Finding a given minimum direct gap among crystals of three elements

This entry searches 12 crystals of three elements for one whose minimum direct gap is 5.58 eV to within 0.20 eV. Candidates are calculated one after another with HSE03, using VASP 6.6.1. Before these calculations, each structure was relaxed with PBE. What is known beforehand is the mean atomic mass of each candidate, as given below.

<table>
<tr><th>candidate</th><th>structure</th><th>mean atomic mass (u)</th></tr>
<tr><td>K6BiAs</td><td>P4/mmm</td><td>64.8</td></tr>
<tr><td>NbCuO3</td><td>R3c</td><td>40.9</td></tr>
<tr><td>Ag2SiO3</td><td>Cmcm</td><td>48.6</td></tr>
<tr><td>ScInN2</td><td>P4/mmm</td><td>46.9</td></tr>
<tr><td>YScN2</td><td>P4/mmm</td><td>40.5</td></tr>
<tr><td>Na2SiO3</td><td>Cmc2_1</td><td>20.3</td></tr>
<tr><td>Rb6BiAs</td><td>P4/mmm</td><td>99.6</td></tr>
<tr><td>Ga2CdS4</td><td>I-4</td><td>54.3</td></tr>
<tr><td>ScCuTe2</td><td>P3m1</td><td>90.9</td></tr>
<tr><td>LaAlO3</td><td>cubic perovskite</td><td>42.8</td></tr>
<tr><td>Si2GeO6</td><td>C2</td><td>25.0</td></tr>
<tr><td>RbAgCl2</td><td>P-3m1</td><td>66.1</td></tr>
</table>

Among crystals of three elements, a higher mean atomic mass has generally gone together with a smaller minimum direct gap in earlier results, which helps to decide which candidate to try.

The crystal YScN2 comes first, and its minimum direct gap turns out to be 0.81 eV. To bring the result up, a crystal with a lower mean atomic mass is needed, and Na2SiO3, with a mean atomic mass of 20.3 u, gives 5.54 eV. This result lies within the tolerance, and the crystal is the one sought.